Calculations with PBE, performed in the unnamed plane-wave code, are used to find the share of Ni replaced by Pt at which FeNi (R-3m) has a density of 12.835 g/cm³, allowing a deviation of 0.300 g/cm³. Calculations are available only at the settings 0, 33.3, 66.7 and 100 %.

A first calculation at 100 % gives a value of 14.745 g/cm³. First run: extreme setting, value too high. Only the settings on one side remain, so 66.7 % comes next. Result: 12.873 g/cm³. The result falls within the tolerance, which ends the search after two runs.